This problem asks for the strain along [001] under uniaxial stress that brings the volume per atom of LaC2 (I4/mmm) to 17.074 Å³, within 0.020 Å³. Each run is a PBE calculation in VASP 6.6.1. Only the settings -0.8, 0, +0.8 and +1.6 % are available for the runs.

The search begins at −0.8 %, where the result is 16.977 Å³.

The result so far is too low, and since stretching a crystal usually gives it more volume, the setting 0 % is the appropriate next step. It gives 17.080 Å³. This is within the tolerance, and the search ends here.